At what share of Ge replaced by Sb does the lattice parameter c of Si4Ge4PbC (Imm2) reach 30.5316 Å, within 0.3000 Å? We answer this with PBE calculations in the unnamed code. Keep the available settings in mind. They are 0, 5, 12.5 and 25 %, and nothing in between.

At 0 %, the first run gives 28.1439 Å.

Since the first setting was at the end of the list and gave a value that is too low, the remaining settings all lie on one side. We take 12.5 %. The result is 30.6272 Å.

This is close enough to the target of 30.5316 Å, and we stop after two runs.

If we interpolate between the runs, the value hits exactly 30.5316 Å at about 12.02 %.